We screened 10 crystals of space group P-3m1 for a shear modulus of 29.85 GPa, within 3.00 GPa, by calculating one candidate at a time with MACE-MPA-0+D3(BJ) in MACE. Values of the formation energy from earlier calculations were available for all candidates and are given below.

| candidate | formation energy (eV/atom) |
|---|---|
| Sc2GaInO6 | -2.7027 |
| Zr2SeS3 | -1.5651 |
| WSeS | -0.7609 |
| BaHfP2O8 | -3.0940 |
| Ba2SrTi3O9 | -3.3354 |
| MgH2O2 | -1.9501 |
| Ba2SrZrTi2O9 | -3.3736 |
| MoSeS | -0.8294 |
| LaAl2BiO6 | -2.7316 |
| Ba3HfTi2O9 | -3.4131 |

Candidates were chosen according to earlier findings for crystals of space group P-3m1, in which a higher formation energy mostly accompanied a lower shear modulus.

1. The calculation for Ba2SrTi3O9, the first candidate, yielded 111.80 GPa.
2. Since the value exceeded the target, the next candidate was chosen with a higher formation energy. The calculation for MoSeS (-0.8294 eV/atom) yielded 37.05 GPa.
3. The value lay above the target, and the search moved to a higher formation energy. The candidate WSeS, with a formation energy of -0.7609 eV/atom, gave 32.41 GPa.

The search among crystals ended here, as this candidate matched the target within the tolerance.